Determination of the pressure at which TaVO5 (Pm) attains a target volume per atom

The aim was to find the pressure for which the volume per atom of TaVO5 (Pm) equals 11.795 Å³ to within 0.030 Å³. To this end, r2SCAN calculations were run with the unnamed plane-wave code. Runs are available at 0, 1.5, 3 and 4.5 GPa only.

The first run, at 0 GPa, gave 12.379 Å³. A value that is too high has been obtained up to this point. Since pressure lowers the volume per atom, the setting 1.5 GPa is selected next, and the result is 12.166 Å³.

A linear estimate from the two most recent runs gives about 4.1 GPa. Since 4.5 GPa is the nearest available setting, it was used. The result was 11.810 Å³. This lies within the tolerance, and the search is ended.